Here the task is to find the strain along [0001] under uniaxial stress that brings the transverse strain of In3As2P (P3m1) to 0.25 %, with a tolerance of 0.05 %. The runs are done with PBE in VASP. I can only run the calculation at -2, -1, +1 and +2 %, so I will restrict the search to these settings.

My first calculation is at -2 %. It gives 0.49 %. So far the result is too high, and I know that a crystal that is stretched in one direction usually shrinks across it. That points me to +1 %. It gives -0.22 %. If the value changed linearly, the target would be reached at about -1.0 %. The closest available setting is -1 %. It gives 0.23 %. This is close enough to the target of 0.25 %, and the search ends after three runs.